**Screening crystals that contain osmium for a target formation energy**

Which of 8 crystals that contain osmium has a formation energy of -0.14 eV/atom, within 0.02 eV/atom? The formation energy is calculated with PBE in the unnamed code, one candidate at a time. Earlier calculations give the following mean nearest-neighbour distances for the candidates.

| candidate | structure | mean nearest-neighbour distance (Å) |
|---|---|---|
| OsSbP | Pmn2_1 | 2.446 |
| LaOs4P12 | Im-3 | 2.385 |
| LaOs4Sb12 | Im-3 | 2.704 |
| LaOs4As12 | Im-3 | 2.522 |
| NiOs3Sb3As5 | Pm | 2.514 |
| LaOs4Bi12 | Im-3 | 2.796 |
| SrOs4Sb12 | Im-3 | 2.714 |
| Ca2CuOsO6 | Fm-3m | 2.094 |

The mean nearest-neighbour distance serves as a guide here, since earlier results for crystals that contain osmium show that a larger mean nearest-neighbour distance mostly comes with a higher formation energy.

The first candidate is LaOs4P12, with a formation energy of -0.64 eV/atom. The result is below the target. We move to a larger mean nearest-neighbour distance and take LaOs4As12 (2.522 Å), which gives -0.36 eV/atom. The linear estimate is a mean nearest-neighbour distance of about 2.630 Å. Of the remaining candidates, LaOs4Sb12 comes closest with 2.704 Å, and it gives -0.18 eV/atom. Linear estimate: mean nearest-neighbour distance ≈ 2.744 Å. Closest remaining candidate: SrOs4Sb12, at 2.714 Å. Result: -0.13 eV/atom. It meets the target -0.14 eV/atom, and the search ends with this crystal.